## Search among films that contain tellurium for a prescribed electron affinity

The search concerns which of 13 films that contain tellurium has an electron affinity of 3.42 eV to within 0.05 eV. Candidates are evaluated one by one using HSE06 in VASP 6.6.1. The crystal structures had been relaxed beforehand with PBE.

Earlier calculations provide the band gap of every candidate, and these values are collected below.

| candidate | crystal structure | film | band gap (eV) |
|---|---|---|---|
| Sc2GeTe4(100) | I-4m2 | 8.9 Å | 1.17 |
| CdHgTeSe(11-20) | R3m | 9.1 Å | 1.64 |
| Si2TeC2O7(010) | – | 8 Å, Te at the surface | 2.57 |
| Ba2Te3(110) | I4_1md | 4.7 Å | 1.97 |
| MgPbTeSe(11-20) | R3m | 4.3 Å | 2.59 |
| Ge2SnTe3(010) | Cm | 4.3 Å | 1.06 |
| MgCdTe2(11-20) | R3m | 7.0 Å | 2.62 |
| Mg2TeSe(10-10) | – | 7 Å, Se at the surface | 2.32 |
| La2TeO2(101) | I4/mmm | 11.8 Å | 2.06 |
| Pb3TeSeS(11-20) | P3m1 | 8.9 Å | 1.75 |
| LiInTe2(110) | I-42d | 6.9 Å | 2.43 |
| Sb2Te2Se(010) | Pm | 14.7 Å | 0.73 |
| Mg2TeS(010) | Cm | 8.7 Å | 3.20 |

Earlier results for films that contain tellurium show that a larger band gap mostly goes with a smaller electron affinity, and this trend is used to guide the choice of candidates.

Sc2GeTe4(100) is calculated first and gives 3.89 eV. Since this result is too high, a crystal with a larger band gap is selected next: Pb3TeSeS(11-20), with 1.75 eV, which gives 3.43 eV. With this value, the target of 3.42 eV is reached, and this crystal was taken as the answer after two runs.